Which of 14 crystals that contain antimony has a maximum zone-centre phonon frequency without LO shift of 212.7 cm⁻¹, to within 20.0 cm⁻¹? Calculations with PET-OMat-S in UPET, one candidate at a time, answer this.

We already have the mean atomic mass for all the candidates. It is given in the table below.

```
candidate       structure  mean atomic mass (u)
ScAlSb2              P3m1                    79
AlBSbN               Pmm2                    43
Li6CoSb2            P-62m                    38
Mn2InNi4Sb           R-3m                    73
Al8SbAs7             Pmm2                    54
B7Sb2As2P3            R3m                    40
AlGa4In3Sb8            Pm                   102
TaFeSb       half-Heusler                   120
InAu2Sb3             Imm2                   146
NiAuSb2             P-3m1                   125
Ga8Sb3As4N           P3m1                    77
Si5GeSb8               Pm                    85
MnCdSb2            P4/nmm                   103
GaIn2BSb4             R3m                   100
```

The choice is guided by earlier results for crystals that contain antimony, in which candidates with a higher mean atomic mass mostly have a lower maximum zone-centre phonon frequency without LO shift.

The search begins with GaIn2BSb4, giving 503.2 cm⁻¹. The result is too high. Choosing a higher mean atomic mass, we take NiAuSb2, whose mean atomic mass is 125 u, and get 200.8 cm⁻¹. This crystal is the one sought, which ends the search after two runs.